It is to be determined which of 9 crystals of space group R3m reaches a band gap of 4.07 eV, with a tolerance of 0.03 eV. The calculations are run one candidate at a time in CP2K, with rev-vdW-DF2.

The formation energy of each candidate, known from earlier calculations, is listed in the table below.

| candidate | formation energy (eV/atom) |
|---|---|
| Sb2Te2S | -0.1893 |
| SrCaBr3Cl | -2.4146 |
| CdPb4Te4Se | -0.4158 |
| ZnPb3Se3S | -0.4630 |
| SiGe3 | 0.0193 |
| Bi2Te2S | -0.3176 |
| Si7GeSn2 | 0.1306 |
| ReTeS | -0.0432 |
| GeSnC8 | 1.1730 |

The candidates were chosen with the help of a trend seen in earlier results for crystals of space group R3m: where the formation energy is higher, the band gap is mostly smaller.

For ReTeS, the first candidate, a band gap of 0.00 eV is calculated.

The value lies below the target, and a candidate with a lower formation energy is taken: SrCaBr3Cl (-2.4146 eV/atom), which gives 4.07 eV.

The target of 4.07 eV is met within the tolerance, so this crystal is the one that was looked for.